The aim is to find which of 13 crystals that contain magnesium has a band gap of 3.004 eV, within 0.100 eV. The band gap is calculated with WC in FLEUR, one candidate at a time. All structures had been relaxed with PBEsol before these calculations. Known values of the mean atomic mass for the candidates:

| candidate | structure | mean atomic mass (u) |
|---|---|---|
| Mg2CdAu | Heusler | 89.5 |
| MgPbS2 | P-4m2 | 73.9 |
| MgZnTeSe | Pmm2 | 74.1 |
| KMgF3 | cubic perovskite | 24.1 |
| Na2Mg5Sn3 | I4/mmm | 52.4 |
| MgPd3 | Cu3Au type | 85.9 |
| NaMg2AlSe4 | I-42m | 51.8 |
| MgTe | rock salt | 76.0 |
| Mg3ZnO4 | R-3m | 25.3 |
| MgReBiSb | I4/mmm | 135.3 |
| Mg2TeS | R3m | 52.1 |
| MgAg3 | Cu3Au type | 87.0 |
| MgZnHgS3 | P3m1 | 64.4 |

Earlier results for crystals that contain magnesium show that those with a higher mean atomic mass mostly have a smaller band gap, which guides the choice.

The first candidate is MgReBiSb, with a band gap of 0.000 eV. This is too low, so a crystal with a lower mean atomic mass is next: Mg2CdAu, at 89.5 u. It gives 0.000 eV. The result is too low. Next is NaMg2AlSe4, whose mean atomic mass is lower (51.8 u), giving 2.412 eV. The value is below the target. A candidate with a lower mean atomic mass, Mg3ZnO4 at 25.3 u, gives 3.295 eV. Of the values computed in four runs, the one for Mg3ZnO4 (3.295 eV) came closest. By those results and the search rule, the wanted crystal should have a mean atomic mass between 25.3 u and 51.8 u. No untried candidate falls there, so the search ends without a result.